The aim is to find the strain along [001] under uniaxial stress at which YNbO4 (P2_1) has a band gap of 2.66 eV (tolerance 0.01 eV). Calculations were run with PBE in CP2K. Before these calculations, all geometries had been optimised using PBEsol. The available settings are limited to 0, +0.75, +1.5 and +2.25 %.

At 0 %, the starting point, the result is 2.60 eV. An undershoot at the very first run, which used the outermost setting, leaves a single direction open. Moving one step in that direction, to +0.75 %, gives 2.66 eV. The result falls within the tolerance, which completes the search.